### Density of TaCrS4 (Cmmm) as a function of strain along [010] under uniaxial stress

Calculations with MACE-MPA-0 in MACE 0.3.16 are used to find the strain along [010] under uniaxial stress at which the density of TaCrS4 (Cmmm) comes to 5.172 g/cm³, allowing a deviation of 0.005 g/cm³. The available settings are restricted to -1.5, -0.75, 0, +0.75 and +1.5 %, and no intermediate values can be computed.

A first calculation at 0 % yields 5.200 g/cm³.

The next run uses +0.75 % and gives 5.172 g/cm³. This setting was chosen because the value so far was too high, and stretching a crystal usually lowers its density.

The result is thus close enough to the target, and the search is complete after two runs.